Here is a search problem. Which of these 12 crystals that contain magnesium has a band gap of 1.1 eV to within 0.2 eV? We answer it with GPAW at the HSE06@PBE level, one candidate after another. The atomic positions and cell shapes were taken from a relaxation with r2SCAN.

The table below gives the mean atomic mass of each candidate, which is known beforehand.

| candidate | structure | mean atomic mass (u) |
|---|---|---|
| MgZn4O5 | Cm | 36.58 |
| MgCd7Se8 | P3m1 | 90.18 |
| MgZnTe2 | P3m1 | 86.22 |
| MgSiO3 | R-3c | 20.08 |
| Mg4ZnCdO6 | Cm | 30.92 |
| MgZnO2 | P4mm | 30.42 |
| MgBe3Te4 | P-43m | 70.22 |
| Mg2Cd3Hg3Te8 | P222 | 125.53 |
| MgZn8CdSe10 | P3m1 | 72.47 |
| MgZnIn4O8 | F-43m | 48.35 |
| MgGeCS | Pmm2 | 35.25 |
| Mg2GeO4 | P-3m1 | 26.46 |

Earlier results for crystals that contain magnesium show that those with a higher mean atomic mass mostly have a smaller band gap. We use this to guide the choice.

The first candidate is MgCd7Se8. Its band gap comes out as 1.5 eV. Since the result exceeds the target, the next candidate has a higher mean atomic mass. This is Mg2Cd3Hg3Te8 (125.53 u), which gives 1.2 eV. That matches the target of 1.1 eV, so the search ends with this crystal.